Choosing the share of In replaced by Al that gives InN (wurtzite) a wanted lattice parameter a

We look for the share of In replaced by Al at which InN (wurtzite) has a lattice parameter a of 3.530 Å. A deviation of up to 0.020 Å is accepted. The calculations use PBEsol in GPAW 26.7.0. The available settings are limited to 0, 25, 50, 75 and 100 %.

A first calculation at 50 % yields 3.308 Å. The result is below the target. A single run gives no direction. So a second run follows at 100 %, and it gives 3.121 Å. The last step went in the wrong direction. A run on the other side, at 25 %, gives 3.416 Å. The change was in the right direction. It was too small. A run further on, at 0 %, gives 3.532 Å. This value is close enough to 3.530 Å. The search ends after four runs. By interpolation, the setting for exactly 3.530 Å is about 0.4 %.